### Tuning the strain normal to the plane of Sr2RuS2O2 (I4/mmm) by biaxial strain in the (110) plane

For Sr2RuS2O2 (I4/mmm), the biaxial strain in the (110) plane is sought at which the strain normal to the plane equals 0.3 % within a tolerance of 0.1 %. The calculations use PBEsol in VASP. At settings other than -1.5, -0.75, +0.75 and +1.5 %, no runs could be done.

The search begins at +1.5 %, where the result is -0.5 %.
It is known that a crystal that is stretched in a plane usually gets thinner across it. With the current value too low, the search therefore moves to -0.75 %, where the result is 0.3 %.
With this value the tolerance is met, and the search is complete.